This entry finds the share of P replaced by N at which the mean nearest-neighbour distance of GaP (zinc blende) reaches 2.0161 Å, within 0.0200 Å. Calculations with r2SCAN+D4 in VASP supply each value. Runs are possible at 0, 25, 50, 75 and 100 % only.

At 0 %, the first calculation gives 2.3516 Å.

The first result, from a setting at the end of the range, lies above the target. The remaining settings all lie on one side, and the search picks 50 % from them. This run returns 2.0979 Å.

The last two runs, joined by a straight line, point to about 66 %. The search takes 75 %, the nearest available, and obtains 2.0288 Å.

With this result inside the tolerance, the search concludes after three runs.